The question here is which of 14 films that contain chlorine has an ionisation energy of 6.65 eV, within 0.05 eV. The ionisation energy is calculated one candidate at a time with PBEsol in VASP 6.6.1.

For each candidate, the band gap is already known from previous calculations. The values are:

```
candidate         crystal structure                              film  band gap (eV)
Cs2TiBr2Cl4(110)               Imm2                             6.0 Å           1.93
CdBiS2Cl(001)                  Pnma                             6.3 Å           1.05
AgCl(001)                 rock salt                            13.6 Å           0.82
MgCdAsCl(11-20)                P3m1                             4.4 Å           1.34
Ga2AsCl(100)                 Pmn2_1                             8.0 Å           1.21
NaLiCl2(11-20)                 R-3m                             7.5 Å           4.79
LiCl(110)                 rock salt                            14.3 Å           5.19
CsRbCl2(001)                      –           14 Å, Rb at the surface           4.63
Si3Cl(111)                        –  9 Å, H-capped, Cl at the surface           0.81
NaCl(110)                 rock salt                             9.9 Å           4.31
Li4BrCl3(010)                  C2/m                             7.3 Å           4.86
KNaCl2(110)                       –            9 Å, Na at the surface           4.13
K3Na2Cl5(100)                  Immm                             6.2 Å           4.00
Cu2AgCl3(100)                 I-4m2                             5.7 Å           1.11
```

Among films that contain chlorine, a larger band gap has mostly gone together with a higher ionisation energy in earlier results. The search uses this as a guide.

For Li4BrCl3(010), the first crystal calculated, the result is 6.59 eV. The result lies below the target. We therefore move to a larger band gap and calculate LiCl(110) (5.19 eV), which yields 6.68 eV. This is the crystal that was looked for, so the search ends here.